Finding the strain along [11-20] under uniaxial stress at which AlN (wurtzite) reaches a target minimum direct gap

The minimum direct gap of AlN (wurtzite) should come to 5.31 eV, within 0.02 eV. Calculations in ABINIT with G0W0@PBE show at which strain along [11-20] under uniaxial stress this happens. The geometries are those relaxed beforehand with PBE. Runs are possible only at 0, +1.2, +2.4 and +3.6 %.

We start at 0 % and get 5.50 eV. The first run sits at an end of the available range, and its value is too high. This leaves settings on one side only. The next run uses +1.2 % and gives 5.40 eV. A linear estimate places the target at about +2.3 %. Since +2.4 % is the nearest available setting, the next run uses it and gives 5.30 eV. That is within the tolerance. The search ends after three runs.

In order of execution, the runs are as follows.

```
strain (%)  minimum direct gap (eV)
0                              5.50
1.2                            5.40
2.4                            5.30
```